# Biaxial strain in the (001) plane as a control on the volume per atom of Ca2FeClO3 (P4/nmm)

We ask at which biaxial strain in the (001) plane the volume per atom of Ca2FeClO3 (P4/nmm) reaches 14.168 Å³, within 0.020 Å³, and answer this with calculations using PBEsol in VASP 6.6.1. Runs are available at -2, -1, 0, +1 and +2 % and at no other settings.

The search starts at 0 %, where the result is 13.909 Å³.

The search now has a value that is too low. Because stretching a crystal usually gives it more volume, it turns to +2 %, and this run produces 14.162 Å³. With this result inside the tolerance, the search concludes.